A search of films with (10-10) faces that contain nitrogen for a target ionisation energy

This section shows how to search a set of 8 films with (10-10) faces that contain nitrogen for an ionisation energy of 4.04 eV, within 0.06 eV. The ionisation energy of each candidate is calculated in turn with PBEsol in VASP. Before these calculations were made, the structures were relaxed with PBE.

Before we begin, it is helpful to see the band gap of each candidate. The values in the table come from earlier calculations.

| candidate | crystal structure | film | band gap (eV) |
|---|---|---|---|
| ScAl2N3(10-10) | P-3m1 | 9.1 Å | 1.395 |
| Sc2AlN3(10-10) | P-3m1 | 10.8 Å | 0.948 |
| BN(10-10) | wurtzite | 19.9 Å | 3.718 |
| AlN(10-10) | wurtzite | 8.1 Å | 2.501 |
| GaN(10-10) | wurtzite | 13.9 Å | 1.449 |
| Sc2GaN3(10-10) | P-3m1 | 8.2 Å | 0.785 |
| B6As2PN3(10-10) | P31m | 8.9 Å | 0.301 |
| InN(10-10) | wurtzite | 15.5 Å | 0.156 |

Earlier results for films with (10-10) faces that contain nitrogen show that those with a larger band gap mostly have a higher ionisation energy. We use this trend to guide our choice. To begin with, we calculate ScAl2N3(10-10) and find an ionisation energy of 4.17 eV. Because this is too high, the next run is for Sc2AlN3(10-10), a crystal with a smaller band gap (0.948 eV). It yields 4.01 eV. This crystal meets the target within the tolerance, which concludes the search.